The question for this part of the work was at what share of Al replaced by Ga the static permittivity of AlN (zinc blende) comes to 9.93, within 0.10. We answered it with r2SCAN calculations in the unnamed plane-wave code. Our runs are restricted to 0, 25, 50, 75 and 100 %, which means any answer must come from among these points.

The search opened with a run at 0 %, which gave 8.02. After the first run, made at an extreme of the range, came out too low, the direction of the search was fixed, and the following run at 50 % produced 8.86. The direction was right but the step was too small, so the following run went further, to 75 %, where we found 9.36. The value moved toward the target but did not reach it, so we pushed on to 100 % and obtained 9.94. The result matches the target of 9.93 within the tolerance, and with four runs made the search was finished.